Using r2SCAN+rVV10 in the unnamed code, we searched for the biaxial strain in the plane normal to [001] at which the volume per atom of SnSe (GeS type) equalled 27.21 Å³ within 0.02 Å³. Only -4.79, -0.25, 0, +0.74, +1, +1.05 and +4.24 % were open to calculation, so the answer had to be chosen from among these values.

We began at +1 % and obtained 27.37 Å³.

The result so far was too high. Since stretching a crystal usually gives it more volume, the next run used +0.74 %, which gave 27.33 Å³.

The linear estimate from the last two runs was about −0.040 %. The closest setting available was 0 %, and it gave 27.20 Å³.

The value was within the tolerance of the target, which ended the search.

For reference, the runs were tabulated as follows, in the sequence in which they were performed.

```
strain (%),volume per atom (Å³)
1,27.37
0.74,27.33
0,27.20
```